The task is to find the thickness of a film with (10-10) faces at which the minimum direct gap of MgTe (wurtzite) reaches 3.252 eV, within 0.009 eV. This is answered by calculations with HSE06@PBE in GPAW. Prior to the calculations, each crystal structure had been relaxed with PBEsol. Only the settings 4, 7.9, 11.9 and 15.8 Å are available for the runs.

At 7.9 Å, the first calculation yields 3.291 eV.

This exceeds the target. To learn which way to go, a second run is made at 15.8 Å, which gives 3.249 eV. The result agrees with the target of 3.252 eV within the tolerance, so the search is complete after two runs.